# Selection of a crystal with a target effective electron mass from crystals that contain indium

An effective electron mass of 0.644 mₑ, within 0.020 mₑ, was sought among 17 crystals that contain indium by calculating one candidate at a time with PBE in Quantum ESPRESSO 7.5. The minimum direct gap of each candidate, as known from earlier calculations, is listed in the following table.

```
candidate          minimum direct gap (eV)
NaInSe2 (R-3m)                       1.114
Sc2AlInN4 (Pmmm)                     0.898
YSc6InN8 (C2/m)                      0.445
Ga2InBiO6 (R3)                       2.503
LiInTe2 (P-4m2)                      0.804
YScInN3 (P3m1)                       2.064
Al2In3As2P3 (R3m)                    0.495
Al2GaIn3N6 (P3m1)                    0.353
Ga3In3WO12 (R3)                      2.166
AlGaInN3 (Cc)                        1.586
In2GeSnO7 (Cm)                       1.656
Sc4AlInN6 (C2)                       1.754
Y2GaInO6 (P-6m2)                     2.506
La2ScInO6 (R3)                       4.090
Y2AlGaIn2N6 (Pm)                     1.371
GaIn2P3 (P3m1)                       0.417
AlIn5P6 (Pm)                         0.744
```

Earlier results for crystals that contain indium show that those with a larger minimum direct gap mostly have a larger effective electron mass. This relation was used to guide the choice of candidates. The calculation for NaInSe2, taken first, gave 0.112 mₑ. Too low a result led to the choice of a crystal with a larger minimum direct gap, namely Y2GaInO6 (2.506 eV), which yielded 0.376 mₑ. The two most recent results, joined by a straight line, point to a minimum direct gap of roughly 3.919 eV. La2ScInO6, with 4.090 eV, is the nearest remaining candidate, and its calculation gave 0.654 mₑ. This crystal was therefore identified as the one sought, after three runs.